Looking for the biaxial strain in the (0001) plane that puts the density of GeSiC2 (R3m) at 4.49 g/cm³ to within 0.01 g/cm³, using PBEsol calculations in Quantum ESPRESSO. The available settings are limited to 0, +1, +2 and +3 %, and the answer must be sought among these.

The first run, at +2 %, gives 4.33 g/cm³. With the value too low and knowing that stretching a crystal usually lowers its density, we step over to +1 %. That run gives 4.41 g/cm³. The linear estimate says about 0.0 %. We ran the nearest available setting, 0 %, and got 4.49 g/cm³. This falls within the tolerance of the target, and the search ends after three runs.